Runs with PBEsol in Quantum ESPRESSO 7.5 determine at which pressure the static permittivity of ZrO2 (P4_2/nmc) comes to 46.82, within 0.70. The available settings are limited to 0, 1.5, 3 and 6 GPa.

At 6 GPa, the first run yields 37.70. With the value of the first run too low at the extreme setting, the search can proceed in one direction only. It continues with 3 GPa, giving 42.93. The direction was right, the step too short. A run further on, at 1.5 GPa, gives 46.64. This is within tolerance of the target, 46.82, and the search ends after three runs.